Sought is the crystal among 11 point defects in crystals that contain nitrogen with a defect formation energy of 2.6 eV, within 0.3 eV. The defect formation energy is calculated one candidate at a time with PBEsol in Quantum ESPRESSO 7.5.

For each candidate, the outward shift of the neighbours from previous calculations is shown in the table below.

| candidate | crystal structure | defect | mean outward shift of neighbours (Å) |
|---|---|---|---|
| LiH2N | I-4 | H vacancy (site 1 of 2), cell of 31 atoms | 0.0 |
| ScInN2 | Pmm2 | Sc-on-In antisite (site 1 of 3), cell of 24 atoms | -0.1 |
| Zr3Si3N8 | R3 | N vacancy (next to 2 Si), cell of 27 atoms | 0.1 |
| Ga2AsN | P3m1 | Ga-on-As antisite, cell of 36 atoms | 0.0 |
| ScTiN2 | R-3m | Sc vacancy, cell of 27 atoms | 0.1 |
| Y3AlN4 | P-43m | N vacancy, cell of 31 atoms | 0.2 |
| Si2Ge3SnN8 | Pm | Sn-on-Si antisite (site 1 of 2), cell of 28 atoms | 0.2 |
| Al3Ga2InN6 | Cm | Al vacancy (site 2 of 3), cell of 35 atoms | 0.2 |
| Al2GaInN4 | Pm | Al-on-In antisite, cell of 32 atoms | -0.2 |
| Zr2HfTiN4 | R3m | Zr-on-Ti antisite, cell of 32 atoms | 0.1 |
| Ti2Nb2CN3 | Cmmm | Ti vacancy, cell of 31 atoms | 0.1 |

Among point defects in crystals that contain nitrogen, a larger outward shift of the neighbours has mostly been found together with a higher defect formation energy in earlier calculations, and the search is guided accordingly. The search starts with the N vacancy in Zr3Si3N8, for which 3.7 eV is obtained. Too high. A smaller outward shift of the neighbours is chosen next, that of the H vacancy in LiH2N (0.0 Å), which yields 2.6 eV. This crystal is therefore the one that was sought, and the search ends.